Finding the biaxial strain in the (010) plane that gives Si3SnO8 (C2/m) its target strain normal to the plane

This memo tracks a search: for Si3SnO8 (C2/m), what biaxial strain in the (010) plane brings the strain normal to the plane to 1.21 % within 0.10 %? Each run uses PBEsol in VASP 6.6.1. Keep in mind that the calculations can only be done at -2, -1, +1 and +2 %.

First up is +1 %, giving -0.56 %. So far the result is too low. We know that a crystal that is stretched in a plane usually gets thinner across it, so that points to -2 % as the next setting. It gives 1.25 %. Good enough: it is inside the tolerance band around 1.21 %, so no further runs are needed.